The target was a density of states near the Fermi level of 1.107 states/eV per atom, with a tolerance of 0.020 states/eV per atom, and the candidates were 8 crystals of the NiAs type that contain selenium. Each run used LDA in SIESTA and covered a single candidate. The table below lists the volume per atom of each candidate, taken from earlier calculations.

| candidate | volume per atom (Å³) |
|---|---|
| TiSe | 16.48 |
| FeSe | 14.58 |
| CdSe | 22.31 |
| PdSe | 17.85 |
| SnSe | 26.61 |
| HfSe | 18.47 |
| NiSe | 14.41 |
| GeSe | 22.09 |

For crystals of the NiAs type that contain selenium, earlier results indicated that a larger volume per atom mostly went with a lower density of states near the Fermi level. We used this to choose among the candidates.

The first candidate was HfSe, whose density of states near the Fermi level came out as 0.263 states/eV per atom. Since the value was below the target, the search moved to a smaller volume per atom with FeSe, at 14.58 Å³, which gave 1.095 states/eV per atom. The value was close enough to 1.107 states/eV per atom, and the search stopped with this crystal.